We search 10 crystals of space group R3c for a minimum direct gap of 3.628 eV, within 0.200 eV, calculating one candidate at a time with LAK in VASP 6.6.1. All structures had been relaxed with PBEsol before the properties were calculated with a different method.

Each candidate's mean atomic mass is known already. These values are listed below.

```
candidate	mean atomic mass (u)
ZrZnO3	40.92
ZnSnO3	46.42
HfZnO3	58.37
AlInO3	37.96
LiTaO3	47.18
NaSbS3	48.19
AlGaO3	28.94
LiBiO3	52.78
NbAgS3	59.39
CdSnO3	55.82
```

Since earlier results for crystals of space group R3c show that a higher mean atomic mass mostly comes with a smaller minimum direct gap, we choose the next candidate with this in mind.

The search starts with ZnSnO3, for which the result is 2.219 eV. Since the result is below the target, we turn to a crystal with a lower mean atomic mass, namely AlInO3 (37.96 u). It gives 3.383 eV. The value is too low. A lower mean atomic mass should help, so we take AlGaO3, whose mean atomic mass is 28.94 u, and obtain 5.093 eV. After three runs, the search stops without finding the crystal it was meant to find. The rule behind the search and the values obtained so far place the wanted mean atomic mass between 28.94 u and 37.96 u, but no remaining candidate has a mean atomic mass in that range. Of the crystals computed, AlInO3 came closest, with 3.383 eV.